This workflow searches 12 crystals that contain sulfur for a longitudinal speed of sound of 3.177 km/s, accepting results within 0.100 km/s. Each candidate is calculated in turn with PET-OMat-S in UPET.

The candidates, with their known values of mean atomic mass, are as follows.

| candidate | mean atomic mass (u) |
|---|---|
| NiHS2 (Cmcm) | 31.0 |
| LiIrS2 (P-3m1) | 65.8 |
| LaS (rock salt) | 85.5 |
| AlInS3 (R3c) | 47.6 |
| Pb5TeS4 (C2/m) | 129.2 |
| ScTlAg2S4 (I-4) | 74.2 |
| Hg2SeS (R-3m) | 128.1 |
| Hg5SeS4 (I-4m2) | 121.0 |
| Cd4TeS3 (Pm-3m) | 84.2 |
| ZnCdHg4S6 (Cm) | 97.7 |
| Cs3La2LuS6 (C2/m) | 87.0 |
| ScS (rock salt) | 38.5 |

Earlier results for crystals that contain sulfur show that those with a higher mean atomic mass mostly have a lower longitudinal speed of sound, and this guides the choice of the next candidate.

First, ZnCdHg4S6 is calculated, giving 3.486 km/s. Since the value is too high, Hg5SeS4 is tried next because of its higher mean atomic mass of 121.0 u. Its result is 3.088 km/s. The value is close enough to 3.177 km/s, so this is the crystal required.